Using vdW-DF-cx in SIESTA, we calculate the volume per atom of 12 crystals of space group F-43m in sequence until one reaches 15.6 Å³ within 0.2 Å³. Each candidate's mean atomic mass, known in advance, is given in the table.

```
candidate   mean atomic mass (u)
LaMgTlMoO6                    56
Li2InRh                       58
ZrZnNi4                       65
KLaMgMoO6                     39
Li2InPt                       81
Zn4SiSnO8                     38
Li2InAg                       59
RbLaMgMoO6                    44
Li2InPd                       59
LiTiAlPd                      47
KSrHfBiO6                     61
Li2GaRh                       47
```

Prior data on crystals of space group F-43m link a higher mean atomic mass with a larger volume per atom in most cases. This relation directs the search.

Starting with Li2InAg, we obtain a volume per atom of 17.7 Å³. This is too high, so a crystal with a lower mean atomic mass follows: LiTiAlPd, with 47 u. It gives 14.4 Å³. The value is too low. Next comes LaMgTlMoO6, with a higher mean atomic mass of 56 u, giving 12.6 Å³. The rule of thumb fails for LaMgTlMoO6, whose result moved away from the target. The mean atomic mass alone does not decide the outcome. Since the value lies below the target, we choose Li2InRh, a crystal with a higher mean atomic mass (58 u). It returns 15.6 Å³. This crystal meets the target of 15.6 Å³ within the tolerance, so the search stops here.